### Which strain along [001] under uniaxial stress gives AlGa2InP4 (Pm) the wanted mean nearest-neighbour distance

Calculations with GFN1-xTB in tblite 0.8.0 serve to determine the strain along [001] under uniaxial stress at which AlGa2InP4 (Pm) reaches a mean nearest-neighbour distance of 2.4201 Å, within 0.0009 Å. The accessible settings are limited to -2, -1, 0, +1 and +2 %, and no intermediate values can be run.

At -1 %, the first run gives 2.4157 Å. Because stretching a crystal usually moves its atoms apart, a value that is too low indicates which side to search next. The choice is 0 %, giving 2.4203 Å.

That result lies within the tolerance, so the search stops here after two runs. An interpolation between the runs places exactly 2.4201 Å at about -0.04 %.